My goal was a volume per atom of 13.6 Å³ for SiCO4 (C2), within 0.2 Å³, by adjusting the pressure. I did the calculations in SevenNet at the SevenNet-l3i5 level. I can't choose the setting freely. The runs can be done at 0, 2.5, 5 and 7.5 GPa and at no other values.

I started at 0 GPa and got 14.0 Å³.

The value so far was too high. Since pressure lowers the volume per atom, I knew which side to go to, and the next run at 2.5 GPa gave 12.9 Å³.

I ended without a setting that works. 0 GPa and 2.5 GPa are adjacent settings whose results bracket 13.6 Å³, yet both miss the tolerance. 0 GPa comes closest at 14.0 Å³, and interpolating linearly puts the target near 0.9 GPa.